Task: find the biaxial strain in the (010) plane that gave Nb7MoN8 (Pmm2) a density of 8.07 g/cm³, to within 0.02 g/cm³. The calculations were done with PET-OMat-S in UPET. Only -1.6, -0.8, 0, +0.8 and +1.6 % were open to calculation, so the answer had to be chosen from among these values.

We began at 0 % and obtained 8.24 g/cm³. Given a value that was too high, and given that stretching a crystal usually lowers its density, the search moved to +0.8 %. The calculation returned 8.15 g/cm³. Treating the last two results as lying on a straight line gave an estimate of about +1.51 %, so the next run was made at +1.6 %, yielding 8.06 g/cm³. This fell within the tolerance, so the search was complete after three runs.